**Finding a target band gap among crystals with the wurtzite structure**

Finding which of the 15 crystals with the wurtzite structure has a band gap of 7.597 eV, within 0.100 eV, meant calculating the candidates one after the other, which I did with PBE in Elk 10.4.9. Before these calculations, the structures were relaxed with PBEsol.

The mean atomic mass was known beforehand for all candidates, and I have listed it in the table below.

\begin{tabular}{lr}
\hline
candidate & mean atomic mass (u) \\
\hline
InN & 64.4 \\
SiC & 20.0 \\
AgI & 117.4 \\
AuS & 114.5 \\
BeSe & 44.0 \\
ZnSe & 72.2 \\
AlSb & 74.4 \\
BeO & 12.5 \\
GaSn & 94.2 \\
SnC & 65.4 \\
GaN & 41.9 \\
CuO & 39.8 \\
MgTe & 76.0 \\
InAs & 94.9 \\
WN & 98.9 \\
\hline
\end{tabular}

Since earlier results for crystals with the wurtzite structure show that a higher mean atomic mass mostly comes with a smaller band gap, I let this guide the choice.

The first candidate was ZnSe, with a band gap of 1.391 eV. The value fell short, so I went on to BeO, whose mean atomic mass of 12.5 u is lower. It came out at 7.650 eV. This is therefore the crystal the search was meant to find, reached after two runs.